Target: a static permittivity of 7.4 for RbBr (CsCl type), within 0.1, set by biaxial strain in the (001) plane. Runs use LDA in ABINIT. The accessible settings are limited to -2, -1, 0, +1 and +2 %.

A first run at 0 % yields 6.8.

Since the result is too low and the direction is not yet known, a second run at +2 % follows, giving 7.4.

The result is within the tolerance, so the search stops here, after two runs.